Goal: find the biaxial strain in the (001) plane at which Ti2NiPd3Ge3 (Amm2) has a volume per atom of 15.608 Å³ within 0.040 Å³, using r2SCAN calculations in VASP. Sampling is restricted to -1.5, 0, +1.5 and +3 %, with nothing in between.

With 0 % as the starting point, the value is 15.139 Å³. The value so far is too low. Since stretching a crystal usually gives it more volume, the next run moves to +1.5 %, which gives 15.378 Å³. Drawing a straight line through the last two points puts the target near +2.9 %, so +3 % comes next and gives 15.617 Å³. The target of 15.608 Å³ is met within the tolerance, and the search is complete after three runs.